### Finding the share of Nb replaced by Mo that gives Ta2Nb3WC3N3 (P31m) the wanted bulk modulus

The question for Ta2Nb3WC3N3 (P31m) is which share of Nb replaced by Mo puts its bulk modulus at 326 GPa, allowing 1 GPa either way. We find out with PET-OMat-S calculations in UPET 0.3.1. The settings available for the runs were 0, 33.3, 66.7 and 100 %, and no others.

Starting with 0 %, we get 314 GPa.

Our first run used the outermost setting there is, and the value it gave is too low. That leaves just one side to explore, so we move on to 33.3 %, which yields 319 GPa.

Drawing a straight line through the last two results, we expect the target at about 80 %. The nearest setting we can use is 66.7 %. It gives 324 GPa.

We are closer, but not there yet, so we continue in the same direction to 100 %, which gives 330 GPa.

The search ends without a match. The target of 326 GPa falls between the results for the neighbouring settings 66.7 % and 100 %, but both miss it by more than the tolerance. Of the two, 66.7 % comes closest with 324 GPa, and a straight line between them meets the target at about 78 %.